Search among crystals of space group Pm for a given minimum direct gap

Among 14 crystals of space group Pm, one with a minimum direct gap of 1.768 eV, within 0.100 eV, is sought. The minimum direct gap is obtained with r2SCAN in VASP 6.6.1, one candidate per run. For each candidate, the volume per atom from earlier calculations is given below.

```
candidate	volume per atom (Å³)
Mg3Cd3Te4S2	30.71
GaAl3N4	10.65
Si4GePbN8	11.74
GaIn3N4	14.51
ZnCd3S4	23.87
GaInAsP	24.17
Zn4SeS3	20.32
Hf2SiSnO8	11.16
MgCdGe2O4	14.21
Hf2WMoO10	12.84
MgCdSn2O4	16.66
Zr2As3S12N	25.23
Zn5HgTe6	29.63
MgCdPb2O4	18.32
```

The candidates are crystals of space group Pm. For such crystals of space group Pm, earlier results link a larger volume per atom with a smaller minimum direct gap in most cases. The choice relies on this link. The search starts with Zr2As3S12N, which gives 1.384 eV. The result is too low, so the next candidate has a smaller volume per atom: ZnCd3S4, at 23.87 Å³. It gives 1.738 eV. With this result the target of 1.768 eV is met, and the search stops after two runs.